One at a time, candidates from 9 crystals that contain fluorine are calculated with HSE06@PBE in GPAW 26.7.0 until one shows a band gap of 6.21 eV, within 0.10 eV. The geometries come from an earlier relaxation with r2SCAN.

The candidates and their known mean atomic masses are as follows.

```
candidate,mean atomic mass (u)
RbNaF2 (P4/mmm),36.6
Zn2BeF6 (C222),28.2
ZnF2 (rutile),34.5
Cs3PdF5 (P4/mbm),66.7
YAlF6 (P4/mmm),28.7
NaAlF4 (Cmcm),21.0
ZnPbF4 (Cmc2_1),58.1
PbF2 (Pnma),81.7
Cs3KP2O6F2 (Pmn2_1),45.3
```

Since earlier results for crystals that contain fluorine mostly pair a higher mean atomic mass with a smaller band gap, the candidates are chosen accordingly.

The search starts with NaAlF4, which gives 9.19 eV. Since the value is too high, ZnPbF4 is chosen next for its higher mean atomic mass of 58.1 u. It yields 6.19 eV. The result agrees with 6.21 eV within the tolerance, which identifies this crystal as the one sought.